# Share of Ni replaced by Ir as a route to a target density in Ni2SiGe (Pmm2)

Calculations with PBE in VASP 6.6.1 serve to find the share of Ni replaced by Ir that brings the density of Ni2SiGe (Pmm2) to 7.395 g/cm³, to within 0.300 g/cm³. Calculations are available only at 0, 25, 50, 75 and 100 %, so the answer must be chosen from these settings.

In the first run, at 75 %, the value obtained is 12.303 g/cm³. With the value above the target and no slope available from one run, a second run is made at 25 %, giving 8.983 g/cm³. The last two points, joined by a straight line, meet the target at roughly 1 %. The closest available setting is 0 %, with a result of 7.207 g/cm³. The result is within the tolerance, which ends the search after three runs.